Take ZnCdO2 (P3m1). We change its biaxial strain in the (0001) plane until the mean nearest-neighbour distance is 2.0530 Å, within 0.0005 Å. The calculations are PBE, done in SIESTA 5.4.2. Nothing between the listed points is computed. The available settings are -2.25, -1.5, -0.75 and 0 %.

At 0 %, the first run gives 2.0633 Å.

Right now we are too high. From physics, stretching a crystal usually moves its atoms apart. So the next run should use -0.75 %. That run gives 2.0596 Å.

Draw a straight line through the last two runs. It hits the target at about -2.09 %. The nearest setting we can use is -2.25 %, and it gives 2.0533 Å.

This meets the target 2.0530 Å within the tolerance. No more runs are needed.